Which of 11 aluminium-doped crystals has a substitution energy of -0.792 eV, to within 0.060 eV? Calculations with r2SCAN in VASP, one candidate at a time, answer this.

The change in volume per atom of each candidate is already known from earlier calculations and is listed below.

| candidate | crystal structure | defect | change in volume (%) |
|---|---|---|---|
| LaZn | CsCl type | Al-doped, cell of 32 atoms | 0.21 |
| Nb3Sn | Pm-3n | Al-doped, cell of 32 atoms | -0.81 |
| Si3Ge3C2 | P3m1 | Al-doped, cell of 32 atoms | -0.07 |
| SiGe7 | Amm2 | Al-doped, cell of 32 atoms | 0.15 |
| Hg2TeSe | R3m | Al-doped, cell of 28 atoms | -0.76 |
| GeC | P3m1 | Al-doped, cell of 30 atoms | 0.15 |
| Si7Ge6C | R3 | Al-doped, cell of 28 atoms | 0.67 |
| ScZr2InN4 | R3m | Al-doped, cell of 32 atoms | -2.07 |
| WGe2 | I4/mmm | Al-doped, cell of 27 atoms | -0.18 |
| SiGe | Cm | Al-doped, cell of 36 atoms | 0.67 |
| In2Pt | antifluorite | Al-doped, cell of 24 atoms | -1.30 |

Earlier results for aluminium-doped crystals show that those with a larger change in volume per atom mostly have a higher substitution energy, which guides the choice. The first candidate is Al-doped Hg2TeSe, and its substitution energy comes out as -0.939 eV. The result is too low. Choosing a larger change in volume per atom, we take Al-doped Si3Ge3C2, whose change in volume per atom is -0.07 %, and get 0.505 eV. Too high, then, so we look for a smaller change in volume per atom and pick Al-doped WGe2 (-0.18 %). The result is -0.824 eV. That makes this the crystal we were after, and the search is complete.